The question was at which share of Te replaced by S the Debye temperature of MgTe (wurtzite) reaches 193.92 K, within 9.00 K. I answered it with HSE06 calculations in VASP 6.6.1. Only 0, 25, 50, 75 and 100 % are available as settings for these runs.

The run at 50 % came first, with 249.16 K. Since the value was too high and a single run gives no direction, I tried 25 % next and got 218.05 K. Drawing a straight line through the last two results puts the target near 6 %, so I went to the closest setting, 0 %, and got 194.38 K. Since that falls inside the tolerance, no further runs were needed. In total it took three runs.